Finding the pressure at which HfC (zinc blende) reached a chosen density

For HfC (zinc blende), we looked for the pressure at which the density was 10.9 g/cm³, give or take 0.1 g/cm³. We ran PBEsol in VASP 6.6.1 at one setting after another. We restricted ourselves to 0, 4, 8 and 12 GPa, because no calculations could be carried out at any other setting.

The first run, at 0 GPa, gave 10.2 g/cm³. We were too low at this stage. Since pressure raises the density, we moved to 4 GPa, on the side that should correct this. That run gave 10.4 g/cm³. We drew a straight line through the last two results. It crossed the target at about 14.0 GPa, so we ran the nearest available setting, 12 GPa, and got 10.8 g/cm³. That was close enough, and the search ended here.